Calculations with PBEsol in VASP are used to find the share of Al replaced by Ga at which the density of Al5InAs5P (Cm) comes to 4.92 g/cm³, within 0.07 g/cm³. Only the settings 0, 40, 60, 80 and 100 % are available for runs.

At 40 %, the first run yields 4.41 g/cm³. The value is below the target, and a single run does not show which way to go. A second run at 80 % gives 4.94 g/cm³. This is within the tolerance of the target, so the search ends after two runs. By interpolation between the runs, the setting for exactly 4.92 g/cm³ is about 78.5 %.